At which biaxial strain in the (001) plane does SiGeO4 (Cmmm) have a density of 5.45 g/cm³? We accept a deviation of 0.02 g/cm³. The calculations use PET-OMat-S+D3(BJ) in UPET. The available settings are -3, -1.5, 0, +1.5 and +3 %. No other values can be used.

The first run is at 0 %. It gives 5.23 g/cm³. So far the result is too low. We use a known fact here: stretching a crystal usually lowers its density. This points to −1.5 %, which gives 5.34 g/cm³. We draw a straight line through the last two results. It meets the target at about −3.0 %. We run at −3 %, the closest setting we have, and get 5.46 g/cm³. That meets the target of 5.45 g/cm³. No more runs are needed.